Among 12 crystals that contain zinc, we look for one whose band gap comes to 2.2 eV, allowing 0.1 eV. The band gap is obtained with PW91 in GPAW, candidate by candidate. Before these calculations, all structures were relaxed with r2SCAN.

Already available for all candidates is the mean atomic mass, listed in the following table.

| candidate | mean atomic mass (u) |
|---|---|
| CaZn3O4 (Amm2) | 37.5 |
| ZnCd3Te4 (Cm) | 114.1 |
| Zn4Cd2Se3S3 (Cm) | 68.3 |
| Zn2SeS (P3m1) | 60.4 |
| ZnSiBi2 (I-42d) | 127.9 |
| Zn2Cd2HgTe5 (Cm) | 119.4 |
| ZnAg2SnS4 (I-42m) | 66.0 |
| ZrZn4SiGeSnN8 (P1) | 42.8 |
| ZnCd3Se4 (Pc) | 89.8 |
| V2ZnO6 (C2/m) | 29.3 |
| CaZn3O4 (Pmm2) | 37.5 |
| Zn2Hg3Te5 (Imm2) | 137.1 |

For crystals that contain zinc, earlier results link a higher mean atomic mass to a smaller band gap in most cases. The choice of the next candidate follows this rule. We begin with CaZn3O4 (Pmm2), which gives 1.3 eV. This is too low, so a crystal with a lower mean atomic mass comes next: V2ZnO6, with 29.3 u. It gives 2.2 eV. That matches the target of 2.2 eV within the tolerance, so this is the crystal that was looked for.